Using PBE in GPAW, I calculate the density of 11 crystals that contain nitrogen one at a time until one reaches 4.797 g/cm³ within 0.200 g/cm³.

The table below lists the mean atomic mass of each candidate, which is already known.

<table>
<tr><th>candidate</th><th>mean atomic mass (u)</th></tr>
<tr><td>Ge2SiN4 (R3m)</td><td>32.8</td></tr>
<tr><td>Be3NF3 (Pm-3m)</td><td>14.0</td></tr>
<tr><td>Nb2WCN2 (Immm)</td><td>68.3</td></tr>
<tr><td>Mg3N (P6_322)</td><td>21.7</td></tr>
<tr><td>B2AsN (P-4m2)</td><td>27.6</td></tr>
<tr><td>ScV2IN2 (P-6m2)</td><td>50.3</td></tr>
<tr><td>InBPN (R3m)</td><td>42.7</td></tr>
<tr><td>Zr2TaNbN4 (P-6m2)</td><td>64.0</td></tr>
<tr><td>AlGa2BN4 (Amm2)</td><td>29.2</td></tr>
<tr><td>Sn2NCl (R-3m)</td><td>71.7</td></tr>
<tr><td>Zr3SiGe2N8 (C2)</td><td>39.9</td></tr>
</table>

In earlier results for crystals that contain nitrogen, the density was mostly higher when the mean atomic mass was higher. This guides the search.

First I calculate Zr2TaNbN4 and get 9.413 g/cm³. Too high, so I move to a lower mean atomic mass and pick B2AsN (27.6 u). The result is 4.751 g/cm³. The result lies within the tolerance, so this crystal is the one sought.